Calculations with PBEsol, carried out in the unnamed code, were used to determine the biaxial strain in the (001) plane at which the density of HfNiSi2 (Pmn2_1) equals 8.59 g/cm³ within 0.01 g/cm³. The search is restricted to the computed settings, namely 0, +0.75, +1.5 and +2.25 %.

Starting at +0.75 %, the value obtained is 8.75 g/cm³.

As stretching a crystal usually lowers its density, and the value obtained so far was too high, the search continued with +2.25 %. The result was 8.59 g/cm³.

With this result the target of 8.59 g/cm³ is met within the tolerance, and the search ends.